# Locating the pressure at which KLiTe (P4/nmm) attains a given band gap

To establish the pressure that gives KLiTe (P4/nmm) a band gap of 2.518 eV (tolerance 0.030 eV), a series of LDA calculations was performed with FLEUR. Structural relaxation had been performed separately, using PBEsol, before the properties were calculated. Runs are available at 0, 1, 2 and 4 GPa and at no other settings.

The search started at 2 GPa, where the value obtained was 2.684 eV. As this exceeds the target and the direction of change was not yet known, we performed a further calculation at 4 GPa, which yielded 2.927 eV. A linear estimate based on the last two runs places the target near 0.6 GPa. We therefore calculated at 1 GPa, the closest available setting, and obtained 2.538 eV. With this value inside the tolerance, the search was concluded.